The aim of this series is to determine at which share of Pt replaced by Co the lattice parameter b of FeNiPt2 (Pmm2) reaches 4.0748 Å, within 0.0100 Å. Calculations with PBEsol in VASP 6.6.1 are used to answer this. It should be noted that results can be obtained only at 0, 25, 50, 75 and 100 %.

The initial run was made at 0 % and produced 4.2256 Å. The first run used the setting at one end of the range, and its value came out too high. That leaves only the settings on one side, so 25 % is tried next. It gives 4.1818 Å. A linear estimate from the last two results places the target at about 86 %. The run was made at 75 %, the closest setting available, and yielded 4.0726 Å. The tolerance is met, and the search is accordingly closed.